# Which thickness of a film with (110) faces gives HfTiSi2 (P2_1/m) the desired mean nearest-neighbour distance

We ask at which thickness of a film with (110) faces the mean nearest-neighbour distance of HfTiSi2 (P2_1/m) reaches 2.504 Å, within 0.001 Å. PET-MAD-S 1.6 calculations in UPET answer this. Calculations are available only at 6, 9, 12 and 15.1 Å.

The first run, at 6 Å, gives 2.495 Å. The search began at an end of the available settings. That result falls short of the target. The next candidate is 9 Å, on the only side left. It yields 2.499 Å. Still short of the target. A run further on, at 15.1 Å, yields 2.504 Å. The result lies within the tolerance. The search ends after three runs.

A full list of the runs, in order, is given below.

```
thickness (Å)  mean nearest-neighbour distance (Å)
6                                            2.495
9                                            2.499
15.1                                         2.504
```